Using HSE06 in VASP 6.6.1, we seek the thickness of a hydrogen-capped film with (111) faces for which the ionisation energy of Ge (diamond) comes to 4.790 eV, allowing a tolerance of 0.010 eV. All structures had previously been relaxed with PBE, a different method from the one used for the properties. Only the settings 6.7, 10, 13.3 and 16.6 Å were available for the calculations, and any answer must be drawn from them.

A first calculation at 10 Å gives 4.874 eV.

The result lies above the target, and with only one run the direction is unknown, so a second run follows at 13.3 Å, giving 4.789 eV. That is close enough to the target of 4.790 eV, and the search is complete after two runs.